This section determines the strain along [010] under uniaxial stress required for GaInO3 (Cm) to reach a density of 6.415 g/cm³ within 0.006 g/cm³. All runs were performed in UPET 0.3.1 at the PET-MAD-S 1.6 level. Only the settings -2, -1, 0, +1 and +2 % can be used for the runs.

At 0 %, the first calculation yielded 6.478 g/cm³.
It is known that stretching a crystal usually lowers its density. Because the current value is too high, +2 % was chosen next, and it yielded 6.417 g/cm³.
This is within the tolerance of the target, and the search was ended after two runs.